This section seeks the biaxial strain in the (110) plane for which NbCoPb (half-Heusler) attains a mean nearest-neighbour distance of 2.571 Å, allowing a deviation of 0.002 Å. The mean nearest-neighbour distance is calculated with PET-OMAD-S using UPET. Runs were possible at 0, +1.5, +3 and +4.5 % only, and the discussion below is confined to these settings.

A first run is made at 0 %, yielding 2.592 Å. The value obtained at the extreme setting used first is too high. This leaves only the settings on one side to be examined, beginning with +1.5 %, for which the calculation gives 2.577 Å. Proceeding in the same direction, as the last step was insufficient, the next run at +3 % yields 2.568 Å. The results for the adjacent settings +1.5 % and +3 % bracket the target of 2.571 Å, and no setting lies between them. Since neither result is within the tolerance, the search concludes without success. The best available setting is +3 %, which gives 2.568 Å, while linear interpolation places the target at about +2.5 %.

In summary, the complete sequence of runs is set out in the following table.

| strain (%) | mean nearest-neighbour distance (Å) |
|---|---|
| 0 | 2.592 |
| 1.5 | 2.577 |
| 3 | 2.568 |